The task is to find the pressure at which HfNb7C2N6 (Pmm2) has a mean nearest-neighbour distance of 2.199 Å. A result within 0.002 Å counts. We use revTPSS in VASP. Runs are possible at 0, 5, 10 and 15 GPa, and at no other setting.

We start at 0 GPa. The result is 2.221 Å. We are too high at the moment. Recall that pressure usually brings the atoms closer together. This points us to 10 GPa, which gives 2.200 Å. The search ends here. 2.200 Å at 10 GPa meets the target of 2.199 Å.